Finding the biaxial strain in the (001) plane that gives WO3 (P2_1/c) a chosen density

For WO3 (P2_1/c), we look for the biaxial strain in the (001) plane at which the density equals 6.85 g/cm³ within 0.01 g/cm³. Each run uses MACE-MPA-0 in MACE 0.3.16. Our calculations admit no settings other than -1.5, -1, -0.5 and 0 %.

We begin at -0.5 % and obtain 6.78 g/cm³. So far the value is too low. Given that stretching a crystal usually lowers its density, the search turns to -1.5 %, where the calculation yields 6.92 g/cm³. A linear estimate from the last two runs places the target near -1.00 %. We run at -1 %, the closest available setting, and obtain 6.85 g/cm³. Here the result reaches the target of 6.85 g/cm³ within the tolerance, and the search ends.